Which of 10 crystals of four elements has a formation energy of -2.4673 eV/atom, within 0.0800 eV/atom? The formation energy is calculated for one candidate at a time with SevenNet-l3i5 in SevenNet. Listed below is the mean nearest-neighbour distance for each candidate, as found in earlier calculations.

```
candidate            mean nearest-neighbour distance (Å)
CoNiW2Si2 (R-3m)                                  2.3901
BaCaSn2O6 (Amm2)                                  2.1738
Sr2HfPbO6 (P4/mmm)                                2.2557
NaLiTi4O6 (P-3m1)                                 2.1184
Co3NiSi3Ge (R3)                                   2.3465
Zr2Hf2Ni7Ge6 (Fmmm)                               2.5101
Ba3Ru2SnO9 (Cmmm)                                 2.2110
Na4Mg2SeS3 (P1)                                   2.6658
K2TaSbO6 (Fm-3m)                                  2.1700
Sr2HfSnO6 (P4/mbm)                                2.1883
```

Earlier results for crystals of four elements show that those with a larger mean nearest-neighbour distance mostly also have a higher formation energy. This guides the choice of candidates.

1. A first calculation, for Zr2Hf2Ni7Ge6, yields a formation energy of -0.6733 eV/atom.
2. This is too high, so a crystal with a smaller mean nearest-neighbour distance comes next: BaCaSn2O6, whose mean nearest-neighbour distance is 2.1738 Å. It gives -2.1316 eV/atom.
3. Too high. Moving to a smaller mean nearest-neighbour distance, the next choice is NaLiTi4O6 (2.1184 Å), which yields -2.5019 eV/atom.

Since the result falls within the tolerance of the target, this crystal is the answer and the search ends.